### Formation energy across crystals that contain aluminium and the search for a target value

The task is to pick out, from 14 crystals that contain aluminium, a crystal whose formation energy is -1.10 eV/atom within 0.04 eV/atom. Each candidate is calculated in turn with WC, using SIESTA 5.4.2.

From earlier calculations, the volume per atom of each candidate is already known. Here they are:

| candidate | volume per atom (Å³) |
|---|---|
| AlBiO3 (R3c) | 10.97 |
| AlAuSn2 (P-3m1) | 23.08 |
| Al3Ga3As2P4 (Cm) | 21.43 |
| AlBSbAs (Pm) | 21.03 |
| Al2SbAs (P4/mmm) | 21.27 |
| AlNi (CsCl type) | 11.86 |
| Al2GaB3N6 (P3m1) | 8.39 |
| AlGa3In2N6 (P31m) | 12.66 |
| LiAl2Pd (Heusler) | 14.06 |
| LaAlGe (P4/nmm) | 22.54 |
| Al2GaSbP2 (P3m1) | 23.44 |
| Al3GaOs2 (C2) | 14.00 |
| ZnAl3FeNi3 (P4mm) | 11.70 |
| AlIn3P4 (P-43m) | 24.45 |

In earlier results for crystals that contain aluminium, the ones with a larger volume per atom were mostly also the ones with a higher formation energy, and that guided the order of the search.

1. Starting with Al3Ga3As2P4, the result was -0.46 eV/atom.
2. Too high, so the search moved to a smaller volume per atom. The next candidate, LiAl2Pd with 14.06 Å³, gave -0.62 eV/atom.
3. That is too high, so the next candidate has a smaller volume per atom: Al2GaB3N6, with 8.39 Å³. It gave -1.11 eV/atom.

With -1.11 eV/atom, Al2GaB3N6 meets the target of -1.10 eV/atom. In all, this took three runs.